Tuning the maximum zone-centre phonon frequency without LO shift of GeTe (R3m) through the biaxial strain in the (0001) plane

At which biaxial strain in the (0001) plane does the maximum zone-centre phonon frequency without LO shift of GeTe (R3m) reach 113.75 cm⁻¹, within 0.80 cm⁻¹? We answer this with a series of PET-OMAD-S calculations in UPET 0.3.1. Runs were possible at -3, -2, -1 and 0 % and at no other settings, which limits the question to these points.

We begin at 0 %, which yields 107.53 cm⁻¹.

With the first run at a limit of the range and its value too low, the search could move in one direction only. It turned next to −1 %, and the result was 112.09 cm⁻¹.

Since the last change was in the right direction but too small, we go further to −3 % and obtain 119.67 cm⁻¹.

The results at −3 % and −1 % enclose the target, so −2 %, between them, is tried next. It yields 115.92 cm⁻¹.

Between −2 % and −1 %, two neighbouring settings, the result crosses 113.75 cm⁻¹, but neither value is close enough to count. The best available is −1 %, which gives 112.09 cm⁻¹. Interpolating linearly between the two suggests that the target would be met at about −1.4 %.

The table below lists every run described above, in the order in which it was made.

| strain (%) | max. phonon at Γ, no LO shift (cm⁻¹) |
|---|---|
| 0 | 107.53 |
| −1 | 112.09 |
| −3 | 119.67 |
| −2 | 115.92 |